**Substitution energy across point defects in crystals that contain silicon and choice of a crystal with the wanted value**

Which of 11 point defects in crystals that contain silicon has a substitution energy of 1.3 eV, within 0.1 eV? To answer this, the substitution energy was calculated for one candidate at a time with MACE-MPA-0 in MACE 0.3.16.

Earlier calculations provide the change in volume per atom of each candidate, as given in the table below.

```
candidate	crystal structure	defect	change in volume (%)
Si2GeC	Pmm2	Co-doped, cell of 32 atoms	-4.4
Si5GeN8	I-4	Bi-doped, cell of 56 atoms	3.1
AlCuSiSe4	Ama2	Mg-doped, cell of 42 atoms	2.1
Si7C	P-43m	P-doped, cell of 32 atoms	-0.4
Si2GeSn	P-4m2	Sb-doped, +0.75% biaxial strain in the (001) plane, cell of 32 atoms	-0.1
Ru4Si3Ge	R3	Co-doped, cell of 32 atoms	-1.0
Si4Ge3Sn	Cm	Sb-doped, cell of 32 atoms	-0.2
TiSiGe	F222	Sn-doped, cell of 36 atoms	1.8
Si5Ge6Sn	C2	Sb-doped, cell of 48 atoms	-0.2
TiSi	Cmmm	In-doped, +0.8% biaxial strain in the (010) plane, cell of 32 atoms	2.6
SmMn2Si2	I4/mmm	Sb-doped, cell of 25 atoms	2.8
```

Among point defects in crystals that contain silicon, a larger change in volume per atom has mostly gone with a higher substitution energy in earlier results, and the choice of candidates follows this trend.

The search opens with Sn-doped TiSiGe, whose substitution energy comes out at 0.9 eV.

Below target. Next is Mg-doped AlCuSiSe4, chosen for its larger change in volume per atom (2.1 %), with the result −1.5 eV.

With Mg-doped AlCuSiSe4, the result departs from the target instead of approaching it, so the change in volume per atom cannot be the only factor. Since the value is below the target, the next choice is Bi-doped Si5GeN8, whose change in volume per atom is larger at 3.1 %. The result is 5.7 eV.

A linear estimate from the last two results places the target near a change in volume per atom of 2.5 %, so In-doped TiSi, at 2.6 % the closest among those left, is calculated next. It yields 1.3 eV.

This matches 1.3 eV within the tolerance, and the search ends with this crystal.